Let us find the biaxial strain in the (001) plane at which BaAg2Se2 (I4/mmm) reaches a mean nearest-neighbour distance of 2.930 Å, to within 0.001 Å. We try settings one at a time, calculating each with VASP 6.6.1 at the PBE level. The available settings are limited to -2, -1, 0, +1 and +2 %.

Our first try is at −1 %, and it comes out at 2.919 Å. So far the result is too low. Here it helps that stretching a crystal usually moves its atoms apart. Following that, we move to +1 %, which gives 2.930 Å. So +1 % is our answer, with 2.930 Å. We reached it in two runs.